The question is which thickness of a film with (001) faces gives YN (rock salt) a minimum direct gap of 0.36 eV, with a tolerance of 0.01 eV. PBE calculations in FLEUR MaX-R8.1 settle it. The calculations start from structures already relaxed with r2SCAN. Runs are restricted to 7.4, 12.3, 17.2 and 22.1 Å, and the search is confined to these settings.

The search begins at 22.1 Å, with a result of 0.18 eV.

The opening run, at the extreme setting, gave a value below the target. That leaves settings on a single side, and 17.2 Å came next, with a result of 0.20 eV.

The step helped but fell short. Further on, at 12.3 Å, the result is 0.23 eV.

That moved toward the target without reaching it, so the search goes on to 7.4 Å, which gives 0.36 eV.

That result is within the tolerance, and the search stops after four runs.